Finding the biaxial strain in the (001) plane that gives TaGa3 (I4/mmm) a chosen mean nearest-neighbour distance

For TaGa3 (I4/mmm), we look for the biaxial strain in the (001) plane at which the mean nearest-neighbour distance comes to 2.6993 Å, within 0.0040 Å. Each run is a calculation with LDA in VASP 6.6.1. Calculations are available only at the following settings: -1, 0, +1 and +2 %.

We start at -1 % and obtain 2.6193 Å. The value so far is too low. Since stretching a crystal usually moves its atoms apart, the next setting should lie on the side this indicates, so we try +1 %. It gives 2.6723 Å. A straight line through the last two runs reaches the target at about +2.0 %. The nearest available setting is +2 %, which gives 2.6987 Å. The result lies within the tolerance, so no further runs are needed.